## Finding the strain along [11-20] under uniaxial stress that gives AlIn2As3 (P3m1) a chosen mean nearest-neighbour distance

The question here is at which strain along [11-20] under uniaxial stress the mean nearest-neighbour distance of AlIn2As3 (P3m1) reaches 2.573 Å, within 0.001 Å. We answer it with calculations using PBE in CP2K 2026.2. Results can be looked up for the settings -3.6, -2.4, -1.2 and 0 %, but not for any intermediate setting.

We start at 0 %, which gives 2.578 Å.

The value so far is too high. Since stretching a crystal usually moves its atoms apart, the next run moves to -1.2 %, which gives 2.573 Å.

Since this is within the tolerance, the search is complete.